Which of 14 crystals that contain sulfur has an effective hole mass of 0.49 mₑ, to within 0.03 mₑ? To answer this, the effective hole mass is calculated for individual candidates in turn, using WC in GPAW.

The candidates and their band gap, as obtained in earlier calculations, are listed in the table below.

| candidate | band gap (eV) |
|---|---|
| Zn3CdSe2S2 (P3m1) | 0.70 |
| CdS (wurtzite) | 1.06 |
| LiGaSeS (I2_12_12_1) | 2.46 |
| CaAlInTe2S2 (C2) | 2.25 |
| Zn3SeS2 (I-4m2) | 1.68 |
| SrAg2S2 (P-3m1) | 0.70 |
| ZnAlInTe2S2 (C2) | 0.90 |
| Ca2MgS3 (P-3m1) | 2.37 |
| Li2Ga2SeS3 (C2) | 2.64 |
| TaCu3S4 (P-43m) | 1.88 |
| ZnAl2S4 (spinel) | 2.37 |
| ZnBeS2 (P3m1) | 2.96 |
| ScPSe2S2 (C2) | 0.82 |
| CaAl2S4 (spinel) | 2.40 |

Earlier results for crystals that contain sulfur show that those with a larger band gap mostly have a larger effective hole mass. This guides the choice of the next candidate.

The initial candidate is ZnBeS2, which gives 0.54 mₑ. With the result too high, a candidate with a smaller band gap is selected, namely Li2Ga2SeS3 at 2.64 eV. It yields 0.55 mₑ. Contrary to the rule of thumb, the result for Li2Ga2SeS3 is further from the target than before. This shows that the band gap is not all that matters, and the search goes on. Since the result exceeds the target, the next candidate should have a smaller band gap. This is LiGaSeS (2.46 eV), which gives 0.51 mₑ. The crystal sought has thus been found after three runs.